## Finding the strain along [11-20] under uniaxial stress at which HfTiCN (R-3m) has the desired transverse strain

This search concerns HfTiCN (R-3m): which strain along [11-20] under uniaxial stress brings its transverse strain to -0.209 %, within 0.050 %? Each run is a calculation with PET-OMAD-S in UPET 0.3.1. Runs may be made at -2, -1, +1 and +2 %. No other settings are possible.

The first run, at -2 %, gives 0.486 %. It is known that a crystal that is stretched in one direction usually shrinks across it. With the current value too high, this points to -1 % as the next setting, which gives 0.243 %. A linear estimate through the two latest runs gives about +0.9 %. The run at the nearest setting, +1 %, yields -0.239 %. This is within the tolerance, and the search ends here.